Let's search 9 crystals of space group C2/m for one whose band gap comes to 1.21 eV, within 0.05 eV, calculating one candidate at a time with PW91 in FLEUR MaX-R8.1. Before any of these calculations, the crystal structures had been relaxed with r2SCAN, which is another method. What we have to start with is the mean atomic mass of each one:

<table>
<tr><th>candidate</th><th>mean atomic mass (u)</th></tr>
<tr><td>TiTa2NbC4</td><td>69</td></tr>
<tr><td>Mg2ZnO3</td><td>27</td></tr>
<tr><td>Sc5In2N7</td><td>39</td></tr>
<tr><td>HfTa2NbC4</td><td>85</td></tr>
<tr><td>TaNb3C4</td><td>63</td></tr>
<tr><td>NaCo2CuO4</td><td>34</td></tr>
<tr><td>W3MoSi6Ge2</td><td>80</td></tr>
<tr><td>ScInCu2O4</td><td>44</td></tr>
<tr><td>NaCo2AgO4</td><td>39</td></tr>
</table>

Earlier results for crystals of space group C2/m show that those with a higher mean atomic mass mostly have a smaller band gap, so we use that to choose.

Our first calculation is for Mg2ZnO3, which comes to 2.72 eV.

The value is too high. A crystal with a higher mean atomic mass is taken next, TaNb3C4 (63 u), and gives 0.00 eV.

If the change between the last two results were linear, the target would sit at a mean atomic mass of about 47 u. Among those left, ScInCu2O4 is closest at 44 u. It gives 1.19 eV.

Here we have it: this crystal is the one we wanted.